At which biaxial strain in the (001) plane does the volume per atom of MnSi (P2_13) reach 11.73 Å³, within 0.02 Å³? Calculations with MACE-MPA-0 in MACE answer this. Runs can only be done at -0.5, 0, +0.5 and +1 %. Nothing in between is available.

At 0 %, the first calculation yields 11.77 Å³. The value so far is too high. Since stretching a crystal usually gives it more volume, the next run moves to -0.5 %, which gives 11.68 Å³. The search ends without a setting inside the tolerance. 11.73 Å³ falls between the results for -0.5 % and 0 %. Closest: 0 %, with 11.77 Å³. Interpolating linearly between the two gives roughly -0.22 %.